We look for a band gap of 2.30 eV, within 0.20 eV, among 15 crystals that contain gallium. The candidates are calculated one after the other with r2SCAN+D3(BJ)-ATM, run in the unnamed code.

We start from what is known. The following table lists the mean atomic mass of each candidate.

| candidate | structure | mean atomic mass (u) |
|---|---|---|
| Ga2S3 | Cc | 47.1 |
| Ga8Sb7P | F-43m | 90.1 |
| Ga4Cu2P2Se3S | C2 | 61.4 |
| AlGaTeSe2 | R3m | 76.4 |
| Ga3Sb2As | P3m1 | 87.9 |
| AlGaO3 | C2/m | 28.9 |
| AlGaIn2AsP3 | Cm | 61.8 |
| AlGa3As2P2 | Cm | 56.0 |
| Ga4Cu2P2SeS3 | C2 | 53.6 |
| Ga3AsP2 | Imm2 | 57.7 |
| Al2GaIn2Sb5 | R3m | 96.2 |
| Ga2InN3 | P6_3mc | 49.4 |
| AlGaI6O18 | P3 | 44.1 |
| GaIn4P5 | R3m | 68.4 |
| Ga4TeSe2S | Cm | 74.6 |

We can make use of earlier results for crystals that contain gallium. In those, the mean atomic mass and the band gap mostly move in opposite directions, so a higher mean atomic mass points to a smaller band gap. First in line is Ga4TeSe2S. The calculated band gap is 1.30 eV. The value is below the target. We therefore choose Ga4Cu2P2Se3S, which has a lower mean atomic mass of 61.4 u, and obtain 0.68 eV. For Ga4Cu2P2Se3S the value went the wrong way, although the rule of thumb said otherwise. The mean atomic mass alone does not decide the outcome, and we continue. We are below the target, so the next crystal should have a lower mean atomic mass. AlGaI6O18 fits, with 44.1 u, and gives 3.97 eV. Drawing a straight line through the last two results, we expect the target near a mean atomic mass of 52.9 u. The closest remaining candidate is Ga4Cu2P2SeS3 at 53.6 u, and it gives 0.77 eV. A linear estimate from the last two results points to a mean atomic mass of about 49.1 u. Among the remaining crystals, Ga2InN3 is closest at 49.4 u, and it yields 0.97 eV. The result falls short of the target. So we look for a lower mean atomic mass and take Ga2S3, with 47.1 u. Its result is 2.37 eV. The result lies within the tolerance, so we have found the crystal we wanted after six runs.